Finding a target surface energy among films that contain tin

Calculations with PBEsol in the unnamed plane-wave code, one candidate at a time, should find which of 9 films that contain tin has a surface energy of 0.67 J/m² within 0.02 J/m². The table below lists the mean nearest-neighbour distance of every candidate, taken from earlier calculations.

```
candidate	crystal structure	film	mean nearest-neighbour distance (Å)
CoCuSn4(101)	P4/mmm	7.2 Å	2.646
SnSb(100)	I-4m2	8.9 Å	2.985
NiPdSn4(101)	P4/mmm	7.3 Å	2.676
PdPtSn8(100)	C222	6.4 Å	2.740
Ni3Sn4(001)	C2/m	5.0 Å	2.524
SnSiO4(100)	I-4	13.1 Å	1.689
AuSn4(001)	Ccce	13.0 Å	2.778
AuSn2Sb2(100)	Aea2	13.1 Å	2.753
PtSnTe4(100)	C2/m	5.5 Å	2.750
```

The choice follows a trend from earlier results for films that contain tin: those with a larger mean nearest-neighbour distance mostly have a lower surface energy.

The first candidate, SnSb(100), gives 0.39 J/m².

This is too low, so the next candidate has a smaller mean nearest-neighbour distance: CoCuSn4(101), with 2.646 Å. It gives 0.68 J/m².

This value meets the target of 0.67 J/m², so the search has found its crystal.